The aim is to find the pressure at which the maximum zone-centre phonon frequency without LO shift of ZrTiPd2Sn2 (P-4m2) equals 243 cm⁻¹ to within 1 cm⁻¹. Calculations were performed with r2SCAN in VASP. Calculations are available only at 0, 2, 4 and 6 GPa.

Starting at 0 GPa, the calculation gives 225 cm⁻¹. An end setting was used first and its value is too low. Only one side is left to search, and 4 GPa comes next, with 237 cm⁻¹.

A straight line through the last two runs reaches the target at about 6.0 GPa. The nearest available setting is 6 GPa, which gives 243 cm⁻¹. This is within the tolerance, and the search ends after three runs.

Table of all runs, in order of execution:

| pressure (GPa) | max. phonon at Γ, no LO shift (cm⁻¹) |
|---|---|
| 0 | 225 |
| 4 | 237 |
| 6 | 243 |